At which share of S replaced by Se does the mean nearest-neighbour distance of Cr3Ag2TeS6 (P-62m) hit 2.474 Å, within 0.003 Å? We find out by running MACE-MPA-0 calculations in MACE. The choice is restricted to the settings we can actually run, which are 0, 16.7, 66.7 and 83.3 %.

The first run, at 16.7 %, gives 2.418 Å. That is too low, and one run does not show which way to move, so the second run goes at 83.3 %. It gives 2.475 Å. That is inside the tolerance, so the search stops here after two runs. An interpolation between the runs gives about 82.1 % as the setting for exactly 2.474 Å.